For PbO2 (Pa-3), we want a strain normal to the plane of -1.08 % (within 0.10 %) and ask which biaxial strain in the (001) plane gives it. Calculations with mBEEF in VASP were used to find out. The calculations could be done at -1, -0.5, +0.5 and +1 % only.

The run at -1 % comes out at 1.14 %. Our current value is too high. From physics we expect that a crystal that is stretched in a plane usually gets thinner across it. Following that, we chose +0.5 %, and it gave -0.57 %. The linear estimate from the last two runs is about +0.95 %. We used +1 %, the nearest available setting, which gives -1.11 %. This meets the target of -1.08 % within the tolerance, which ends the search.